Tuning the volume per atom of BaSe (rock salt) by changing the biaxial strain in the (001) plane

Here we want to know what biaxial strain in the (001) plane brings the volume per atom of BaSe (rock salt) to 36.52 Å³, within a tolerance of 0.10 Å³. Each step is a calculation with PBEsol using Quantum ESPRESSO. You cannot pick any value you like here. Runs are possible at -2, -1, 0, +1 and +2 %, and at no other settings.

To begin, a run at 0 % yields 35.26 Å³. So far the value is too low. Since stretching a crystal usually gives it more volume, the next setting should lie on the side this points to, so we try +1 %. It gives 35.86 Å³. A straight line through the last two runs reaches the target at about +2.1 %. The nearest available setting is +2 %, which gives 36.47 Å³. That is within the tolerance of the target, so the search is finished.